This search looks through 13 crystals of three elements for a maximum zone-centre phonon frequency without LO shift of 1253 cm⁻¹, within 20 cm⁻¹. I ran r2SCAN calculations in VASP 6.6.1 for one candidate after another. The mean nearest-neighbour distance of each candidate is known from earlier calculations and is listed below.

```
candidate	structure	mean nearest-neighbour distance (Å)
ThNiSn	half-Heusler	2.84
In3SbP2	I-4m2	2.62
CsScSe2	R-3m	2.96
TaNbAs2	Imm2	2.62
MgSnN2	R3m	2.05
ThPdSn	half-Heusler	2.94
CdSiN2	R-3m	1.80
InSiP	R3m	2.42
ScAlO3	R3c	1.91
Al3InP4	I-42m	2.39
CaCuP	P6_3/mmc	2.56
Ca2AuAs	Heusler	3.13
NiRuSi4	P4/mmm	2.35
```

Among crystals of three elements, earlier results indicate that a larger mean nearest-neighbour distance usually comes with a lower maximum zone-centre phonon frequency without LO shift. This tells me which candidate to try. I began with TaNbAs2, whose maximum zone-centre phonon frequency without LO shift I calculated as 265 cm⁻¹. The result is below the target. Next came CdSiN2, with a smaller mean nearest-neighbour distance of 1.80 Å, which gave 1246 cm⁻¹. This is the crystal the search was meant to find, and no further candidates need checking.